Using PBE0-1/3 in VASP, the band gap is calculated for candidates from a set of 9 crystals of three elements, one after another, until one reaches 6.862 eV within 0.100 eV. Structural relaxation was done separately, with r2SCAN, before the properties were calculated.

For all candidates, the mean atomic mass is available in advance, as shown below.

| candidate | structure | mean atomic mass (u) |
|---|---|---|
| Mg3ZnO4 | Cmmm | 25.3 |
| Ca3ZnO4 | Cmmm | 31.2 |
| Ba3As2S8 | P-3m1 | 62.9 |
| CaCdO2 | P4/nmm | 46.1 |
| Sr3ZnO4 | Cmmm | 49.0 |
| Al7As3P4 | R3m | 38.4 |
| Ba3P2S8 | P-3m1 | 56.2 |
| AlInAs2 | R3m | 72.9 |
| ZnCd3O4 | Cmmm | 58.3 |

For crystals of three elements, earlier results show a general trend: where the mean atomic mass is higher, the band gap is mostly smaller. This trend guides the choice.

The calculation for Ca3ZnO4, the first candidate, gives 6.116 eV.

The value falls short of the target. The next choice is Mg3ZnO4, which has a lower mean atomic mass of 25.3 u, and the calculation gives 6.877 eV.

This is close enough to the target of 6.862 eV, and the search among the crystals ends here.